The aim is to find the shear strain between [100] and [001] at which TiO2 (P4_2/mnm) has a mean nearest-neighbour distance of 1.935 Å, within 0.001 Å. Each run is a PBEsol calculation in VASP. The available settings are 0, +1.5, +3 and +4.5 %, and runs at any other setting are not possible.

The search begins at 0 %, which gives 1.944 Å. The value from the first run, taken at a range limit, exceeds the target. The search continues on the one open side with +3 %, which gives 1.935 Å. This is within the tolerance, and the search ends after two runs.